Which of 9 sheets that contain sulfur had an electron affinity of 3.68 eV, within 0.06 eV? We calculated one candidate after another with HSE06@PBE in GPAW. The structures had been relaxed beforehand with rev-vdW-DF2. Values of band gap for all candidates were already available from earlier calculations:

| candidate | form | band gap (eV) |
|---|---|---|
| Ge2Sb2S5 | 2 layers | 0.77 |
| PtS2 | 3 layers | 1.15 |
| Pb3SO6 | single layer | 3.74 |
| PtSnSe2S2 | 2 layers | 1.32 |
| CdSnP2S6 | 3 layers | 2.25 |
| Ge6Sn2Se5S3 | single layer | 1.52 |
| WS2 | 4 layers | 1.64 |
| MoS2 | 3 layers | 1.64 |
| SnSO4 | 2 layers | 5.03 |

Earlier results for sheets that contain sulfur showed that those with a larger band gap mostly had a smaller electron affinity, and this guided the choice.

First, PtSnSe2S2 was calculated and gave 4.64 eV. The value exceeded the target, so we moved to a larger band gap and took Pb3SO6 (3.74 eV), which gave 3.01 eV. The linear estimate pointed to a band gap of about 2.75 eV. Among the remaining candidates, CdSnP2S6 was nearest with 2.25 eV, and it gave 3.72 eV. It met the target of 3.68 eV, so no further crystals were examined.